Searching crystals that contain sulfur for a chosen density

Among 12 crystals that contain sulfur, one with a density of 2.60 g/cm³ within 0.10 g/cm³ is the goal. We compute the density candidate by candidate with WC in GPAW. The table below lists the mean atomic mass of each candidate, which is already known.

```
candidate    structure  mean atomic mass (u)
PtGeTeS            R3m                106.84
Mg2ZnCdSeS3       Amm2                 50.19
Ga2HgS4            I-4                 66.90
CaAl2S4         spinel                 31.75
Zn6SeS5           P3m1                 52.63
ZnCd2SeS2        I-4m2                 72.22
TaS4            P4/mcc                 61.84
AlPSe2S2            C2                 46.67
ZnCdSeS           P3m1                 72.21
AgGaS2             R3m                 60.43
CdZnS2            P3m1                 60.48
ZnHgS2          P6_3mc                 82.52
```

The choice follows a trend from earlier results for crystals that contain sulfur: those with a higher mean atomic mass mostly have a higher density.

First in line is PtGeTeS, with a calculated density of 9.01 g/cm³. Since the value is too high, the search moves to CaAl2S4, whose mean atomic mass is lower at 31.75 u. Its result is 2.54 g/cm³. With this result, the search has found the crystal it looks for.